We look for the strain along [010] under uniaxial stress at which BaSnP2O8 (C2/m) has a minimum direct gap of 5.679 eV. A deviation of up to 0.004 eV is accepted. Each run is an HSE06 calculation with the unnamed plane-wave code. Structure relaxation was done separately, with PBE. Runs are only possible at -4.5, -3, -1.5 and 0 %.

The search begins at 0 %, with a result of 5.626 eV. The opening run used one end of the settings. Its value is below what we want. Only the settings on one side can help now. With -1.5 %, the result is 5.680 eV. The result falls within the tolerance. The search is done, with two runs in total.